Problem: find the strain along [100] under uniaxial stress for which the transverse strain of Sr2TaAlO6 (P4/mmm) is 0.234 %, within 0.020 %. Method: calculations with PBEsol, carried out in Quantum ESPRESSO. Calculations can only be carried out at the following settings: -1, -0.5, +0.5 and +1 %.

A first run is made at +0.5 %, and it gives −0.111 %.

It is known that a crystal that is stretched in one direction usually shrinks across it. Since the value so far is too low, this points the search toward −1 %, and that setting gives 0.232 %. The search is therefore complete after two runs, with the result within the tolerance.